The question is at which strain along [110] under uniaxial stress the density of states near the Fermi level of Zn5Ni4Ag (P4/mmm) equals 0.426 states/eV per atom, to within 0.005 states/eV per atom. It is answered by PBE calculations carried out in SIESTA 5.4.2. Runs are available only at the following settings: -1.5, -0.75, 0, +0.75 and +1.5 %.

The initial calculation at 0 % yields 0.404 states/eV per atom. Since the value falls short of the target and a single point gives no slope, a run at +0.75 % follows. Result: 0.427 states/eV per atom.

This is within the tolerance, and the search ends. Interpolating between the calculated points, 0.426 states/eV per atom corresponds to a setting of about +0.717 %.